The task is to find a crystal among 9 crystals that contain barium whose Young's modulus is 156.16 GPa. A deviation of 9.00 GPa is allowed. We calculate one candidate after another with optB88-vdW in CP2K 2026.2.

We start from known values. The table shows the mean nearest-neighbour distance of each candidate, taken from earlier calculations.

```
candidate                  mean nearest-neighbour distance (Å)
Ba2HfO4 (I4/mmm)                                          2.27
Ba2ZrO4 (I4/mmm)                                          2.28
Ba3SrBiSb (Imm2)                                          3.58
Ba2TiSnO6 (Fm-3m)                                         2.19
Ba2TiO4 (I4/mmm)                                          2.23
BaB6 (Pm-3m)                                              1.95
BaTiO3 (cubic perovskite)                                 2.18
Ba3SrSb2 (Immm)                                           3.56
Ba3SrBiSb (Pmmm)                                          3.59
```

Earlier data on crystals that contain barium help here. In these, the Young's modulus is mostly lower where the mean nearest-neighbour distance is larger. This tells us which candidate to try.

1. The first calculation is for Ba3SrSb2. It gives 38.57 GPa.
2. We are below the target. Next is Ba2ZrO4, with a smaller mean nearest-neighbour distance of 2.28 Å. Its result is 144.29 GPa.
3. A straight line through the last two results puts the target at a mean nearest-neighbour distance of about 2.14 Å. Of the remaining candidates, BaTiO3 comes nearest, with 2.18 Å. It gives 273.96 GPa.
4. By a straight line through the last two results, we need a mean nearest-neighbour distance of about 2.27 Å. Ba2HfO4 has 2.27 Å, the nearest value left. Its result is 157.61 GPa.

This is the crystal we were looking for. The search stops here.